The task is to find the pressure at which NbC (rock salt) has an entropy at 298 K of 20.25 J/(K·mol of atoms), within 0.06 J/(K·mol of atoms), using PET-OMAD-S in UPET 0.3.1. Calculations are available only at the following settings: 0, 2.5, 5 and 7.5 GPa.

A first run is made at 0 GPa. It gives 20.67 J/(K·mol of atoms). Because the first setting lay at the limit of the range and the value came out too high, only one side is left to search. The run at 2.5 GPa gives 20.21 J/(K·mol of atoms). The value falls inside the tolerance around the target, 20.25 J/(K·mol of atoms), and the search ends.